We look for the thickness of a film with (100) faces that brings the band gap of Sc2GeTe4 (I-4m2) to 0.745 eV, allowing a tolerance of 0.010 eV. The calculations use PBEsol in GPAW. Since calculations could be done at 5.8, 8.7, 11.7 and 14.6 Å only, the question must be answered among these values.

We begin at 14.6 Å and obtain 0.495 eV.

The first run used a setting at the end of the available range, and its result was too low. Only settings on one side therefore remain, and the next to try is 11.7 Å, which gives 0.523 eV.

Still short of the target, we push on to 8.7 Å, where the result is 0.561 eV.

That was in the right direction but fell short, so the next run is at 5.8 Å, further along, which gives 0.740 eV.

The result is therefore acceptable and no further runs are needed.